Goal: pick, from 10 crystals that contain titanium, a crystal with an elastic constant C44 of 94.1 GPa within 3.0 GPa. The elastic constant C44 comes from PET-OMat-S+D3(BJ) runs in UPET 0.3.1, one candidate at a time.

We already know the volume per atom of each candidate from earlier calculations, listed here.

```
candidate	structure	volume per atom (Å³)
CaTiO3	cubic perovskite	11.52
TiPbBr6	R3	31.98
Ti2BrN2Cl	R3m	15.30
TiSn2S6	P-3m1	21.35
TiCoBi	half-Heusler	17.61
TiPdGe	half-Heusler	17.04
TiBrCl	P4/nmm	21.74
Ti2GaNi2P	R3m	14.01
TiSn3SeS7	P3m1	22.08
Ti2GaPt2Sb	I-42d	18.43
```

Earlier results for crystals that contain titanium show that a larger volume per atom mostly goes with a lower elastic constant C44. This guides the choice of the next candidate.

First, TiCoBi yields 53.9 GPa. Below target. Next comes CaTiO3, with a smaller volume per atom (11.52 Å³), and the result is 94.8 GPa. CaTiO3 returns 94.8 GPa and meets the target, which closes the search after two runs.